Candidates from a set of 11 crystals that contain carbon are calculated in turn, with PET-OMat-S in UPET 0.3.1, until one has a density within 0.50 g/cm³ of 5.34 g/cm³.

Listed below is the mean atomic mass, already available, for each candidate.

```
candidate	structure	mean atomic mass (u)
LaH3C3O6	R3m	21
TiTa2WC2N2	P3m1	81
HfWC	P3m1	125
NbGe2Pb2C	P3m1	111
Cr2Mo4CN	P-3m1	64
HfC	WC type	95
Ta4W2CN5	Pm	98
TiTaC	P3m1	80
Li6CS	P-6m2	11
Si5C	P31m	25
TiVSnC	P3m1	57
```

The choice is guided by earlier results for crystals that contain carbon. In these, a higher mean atomic mass mostly accompanies a higher density.

The search starts with LaH3C3O6, which gives 3.19 g/cm³.

A value below the target calls for a higher mean atomic mass. The choice is TiVSnC, whose mean atomic mass is 57 u, and its result is 5.48 g/cm³.

This is the crystal sought. The search ends after two runs.